## CoNi3Si2Ge2 (Pm): matching a target density through the biaxial strain in the (001) plane

For CoNi3Si2Ge2 (Pm), we looked for the biaxial strain in the (001) plane at which the density was 7.051 g/cm³, give or take 0.010 g/cm³. We ran PBEsol in the unnamed plane-wave code at one setting after another. We could only run calculations at 0, +1.5, +3 and +4.5 %, so we limited the search to these settings.

Our first run was at 0 %. It gave 7.345 g/cm³.

At this point the value was too high. We knew that stretching a crystal usually lowers its density, so we chose +1.5 % as the next setting, on the side that this pointed to. It gave 7.234 g/cm³.

From the last two points, a straight line gave about +4.0 % for the target. The nearest available setting was +4.5 %. It gave 7.053 g/cm³.

Since this was close enough to the target of 7.051 g/cm³, no further runs were needed.